This work finds, by PBE calculations with Quantum ESPRESSO, the biaxial strain in the (001) plane for which the volume per atom of Hf3W4Si5 (Cm) equals 16.621 Å³ to within 0.030 Å³. Within this study, simulations are restricted to -1.5, -0.75, 0, +0.75 and +1.5 %.

Initially, at 0 %, the value is 16.785 Å³. Because stretching a crystal usually gives it more volume, a result that is too high points to -0.75 % as the next setting. This run gives 16.634 Å³. Since this matches the target of 16.621 Å³ within the tolerance, no further runs are needed.